This memo describes a search among 13 crystals that contain magnesium for a crystal whose density is 4.41 g/cm³, within 0.09 g/cm³. Each candidate is calculated in turn with SevenNet-l3i5 in SevenNet.

Below is a table of the candidates and their known mean atomic mass.

```
candidate           mean atomic mass (u)
Mg2Ni (P6_222)                        36
MgZn2CdTe4 (Cm)                       97
Mg3Ag2P2S (P4/mmm)                    48
MgTe (NiAs type)                      76
Mg2SeS (P4/mmm)                       40
Y4MgScRh2 (R-3m)                      79
Mg2Zn3O5 (C2/m)                       32
MgFeB4 (P6/mmm)                       21
MgZn2Te3 (I-4m2)                      90
MgGeO2 (Cmc2_1)                       32
Mg5Zn3 (Amm2)                         40
MgGeO3 (C2/c)                         29
Ca2MgPdPt (Imm2)                      81
```

The selection is guided by a trend seen in earlier results for crystals that contain magnesium: a higher mean atomic mass mostly comes with a higher density.

Starting with MgTe, the calculated density is 4.71 g/cm³. This is too high, so the next candidate has a lower mean atomic mass: Mg3Ag2P2S, whose mean atomic mass is 48 u. It gives 4.43 g/cm³. This crystal meets the requirement, and the search ends here.